Which of 13 crystals that contain lithium has a density of 6.438 g/cm³, within 0.200 g/cm³? The density is calculated with r2SCAN in the unnamed plane-wave code, one candidate at a time.

The candidates and their known mean atomic mass:

```
candidate   structure  mean atomic mass (u)
Li2AgGe          R-3m                 48.59
LiTaO3            R3c                 47.18
NaLi3H8N4          C2                  6.74
LiMg        CsCl type                 15.62
NaLiNb2O6        C2/c                 31.17
LiGa2Ge       Heusler                 54.75
Sr2LiPt            Cm                 94.32
Li2AuP       P6_3/mmc                 60.46
Li3In2CoO6       C2/m                 33.78
Li2MgAg        P4/mmm                 36.51
Li2AlGaO4        C2/m                 21.82
LiAu        NiAs type                101.95
LiYTa        P6_3/mmc                 92.27
```

Earlier results for crystals that contain lithium show that those with a higher mean atomic mass mostly have a higher density. This guides the choice of candidates.

1. LiGa2Ge comes first and gives 5.153 g/cm³.
2. Below the target. Next is LiYTa, whose mean atomic mass is higher at 92.27 u, with a result of 7.232 g/cm³.
3. Too high, so next comes a crystal with a lower mean atomic mass: Li2AuP, at 60.46 u. It gives 6.569 g/cm³.

The crystal fits the target 6.438 g/cm³. The search is finished.